We ask at which biaxial strain in the (001) plane the minimum direct gap of Pb5SeS4 (C2/m) reaches 0.49 eV, within 0.01 eV, and answer this with calculations using PBE in GPAW 26.7.0. Only the settings -1.5, 0, +1.5 and +3 % enter the calculations, so the answer must come from among them.

A first run at 0 % returns 0.42 eV.

The value lies below the target. One run alone does not reveal the direction, so we try +3 % next and obtain 0.49 eV. With this result inside the tolerance, the search concludes.